A search of films with (001) faces for a given net spin moment per atom

Goal: a net spin moment per atom of 1.390 μB, within 0.060 μB, among 9 films with (001) faces. Candidates are run singly with PBEsol in the unnamed code. The table lists the mean nearest-neighbour distance of every candidate, taken from earlier calculations.

| candidate | crystal structure | film | mean nearest-neighbour distance (Å) |
|---|---|---|---|
| Fe2MoB4(001) | Immm | 12.5 Å | 1.93 |
| FeCo3(001) | – | 14 Å, Fe at the surface | 2.44 |
| LiCu2F5(001) | Cmcm | 4.9 Å | 1.87 |
| Co6Ru(001) | C2/m | 5.5 Å | 2.39 |
| Fe2Ni(001) | I4/mmm | 11.1 Å | 2.44 |
| NbNiO4(001) | P2/c | 7.5 Å | 1.85 |
| CoRh2Ru(001) | – | 8 Å, Ru at the surface | 2.52 |
| AlCo2Cu(001) | C2/c | 8.3 Å | 2.41 |
| FeCo4Ni4(001) | I4/mmm | 3.5 Å | 2.36 |

Earlier results for films with (001) faces mostly pair a larger mean nearest-neighbour distance with a larger net spin moment per atom. The next candidate is chosen on that basis.

The search starts with FeCo3(001): net spin moment per atom is 1.870 μB.

FeCo4Ni4(001) follows, chosen for its smaller mean nearest-neighbour distance of 2.36 Å. Result: 1.445 μB.

With this result inside the tolerance, this crystal is the answer. The search ends.